PBE calculations in VASP are used to identify, among 14 crystals that contain zinc, a crystal whose minimum direct gap equals 1.031 eV within 0.050 eV. One candidate is calculated at a time. The candidates are listed below together with their known mean atomic masses.

```
candidate     structure  mean atomic mass (u)
Mg2Zn3O5           Imm2                 32.47
Mg5ZnS6              R3                 31.61
Zn4TeSeS2           R3m                 66.53
Zn3CdO4            P3m1                 46.57
CaZn3Cd2O6         P3m1                 46.42
ZnGeP2            I-42d                 49.99
ZnBeS2             R-3m                 34.63
ZnSnP2            I-42d                 61.51
ZnGeCl6             R-3                 43.84
MgZn3O4           I-42m                 35.56
Zn3Cd4Te6Se         R3m                106.45
MgZnCd2Se2S2       Fmm2                 67.07
MgZn2O3            Imm2                 33.84
MgZn7O8            P3m1                 38.12
```

Candidates are selected on the basis that, for crystals that contain zinc, earlier results mostly link a higher mean atomic mass with a smaller minimum direct gap.

A value of 0.884 eV is obtained for MgZn7O8, the first candidate. As the result is too low, MgZn2O3 is calculated next, its mean atomic mass of 33.84 u being lower. It yields 1.420 eV. Since this result is too high, a crystal with a higher mean atomic mass is selected next: MgZn3O4, with 35.56 u, which gives 1.281 eV. The search was concluded without a match. Based on the results obtained and the selection rule applied, the sought crystal is expected to have a mean atomic mass between 35.56 u and 38.12 u, but no untried candidate falls within this interval. The closest result, 0.884 eV, was obtained for MgZn7O8.